Among 12 crystals that contain boron, we look for a transverse speed of sound of 7.50 km/s within 0.10 km/s, computing each candidate with PBEsol in GPAW. We start from the mean atomic mass, which is known for all candidates:

| candidate | structure | mean atomic mass (u) |
|---|---|---|
| LaRh3B | Pm-3m | 91.69 |
| Sc3InB | Pm-3m | 52.10 |
| Sc3SnB | Pm-3m | 52.88 |
| BAsO4 | I-4 | 24.95 |
| BSbO4 | I-4 | 32.76 |
| Sc2TiB6 | R-3m | 22.52 |
| Ga5BAs6 | P3m1 | 67.41 |
| InBSbP | R3m | 69.59 |
| AlBP2 | P-4m2 | 24.93 |
| AlGaBAs3 | P3m1 | 55.38 |
| Al2BAsP2 | I-4m2 | 33.61 |
| GaCu2BSe4 | I-4 | 65.44 |

Among crystals that contain boron, a higher mean atomic mass has mostly gone together with a lower transverse speed of sound in earlier results, and the search makes use of this.

1. For Sc3SnB, the first candidate, we obtain a transverse speed of sound of 4.04 km/s.
2. Since the result is too low, we go to a lower mean atomic mass: AlBP2, at 24.93 u, gives 5.31 km/s.
3. Too low. Next comes Sc2TiB6, with a lower mean atomic mass of 22.52 u. We obtain 7.51 km/s.

With its value inside the tolerance around the target of 7.50 km/s, this crystal completes the search after three runs.